Films that contain sulfur screened by ionisation energy

Our candidates are 16 films that contain sulfur. The goal is an ionisation energy of 6.15 eV, within 0.10 eV. Each calculation uses PBEsol in the unnamed plane-wave code and covers one crystal. Earlier calculations give the mean nearest-neighbour distance of each candidate. Here they are.

| candidate | crystal structure | film | mean nearest-neighbour distance (Å) |
|---|---|---|---|
| TiCdCu2S4(100) | I-42m | 5.4 Å | 2.210 |
| GeSnSeS(11-20) | R3m | 8.0 Å | 2.525 |
| Zn2CdHgS4(11-20) | P3m1 | 7.9 Å | 2.326 |
| Ca2SF2(10-11) | P-3m1 | 9.0 Å | 2.291 |
| Zn5TeSe2S2(100) | Imm2 | 4.0 Å | 2.321 |
| Pb2SeS(110) | P2/m | 7.4 Å | 2.740 |
| TaAgS3(110) | Cmcm | 6.5 Å | 2.410 |
| Mg4Se3S(11-20) | P-6m2 | 6.7 Å | 2.516 |
| Be2CdHgS4(11-20) | P3m1 | 3.7 Å | 2.170 |
| CsCrS2(11-20) | R-3m | 7.3 Å | 2.569 |
| ScTlS2(11-20) | P6_3/mmc | 7.5 Å | 2.586 |
| Sn2S3(010) | Pnma | 5.7 Å | 2.439 |
| Zr2SO3(100) | – | 10 Å, S at the surface | 2.108 |
| ZnBeS2(11-20) | R3m | 9.0 Å | 2.115 |
| Bi2SO2(001) | Pnnm | 7.6 Å | 2.281 |
| CuSbS2(100) | Pnma | 9.0 Å | 2.329 |

To choose, we use what earlier results show for films that contain sulfur. Those with a larger mean nearest-neighbour distance mostly have a lower ionisation energy.

Our first calculation is for Ca2SF2(10-11). It gives 2.31 eV.

We are below the target. So we look for a smaller mean nearest-neighbour distance. Zr2SO3(100), at 2.108 Å, gives 6.58 eV.

Draw a straight line through the last two results. It reaches the target near a mean nearest-neighbour distance of 2.126 Å. The closest remaining candidate is ZnBeS2(11-20) (2.115 Å), and it gives 6.19 eV.

The search is over after three runs: this crystal is the one we were looking for.